# Share of In replaced by Al and the mean nearest-neighbour distance of In4As3P (Pm)

Calculations with MACE-MPA-0 in MACE 0.3.16 show at which share of In replaced by Al the mean nearest-neighbour distance of In4As3P (Pm) comes to 2.53 Å, within 0.01 Å. The available settings are 0, 25, 50, 75 and 100 %. No others can be used.

At 50 %, the first run yields 2.49 Å. This lies below the target. To learn which way to go, a second run follows at 75 %. It yields 2.46 Å.

Drawing a straight line through the last two results gives about 17 %. The run at 25 %, the nearest setting, yields 2.54 Å. This is within the tolerance, and the search ends.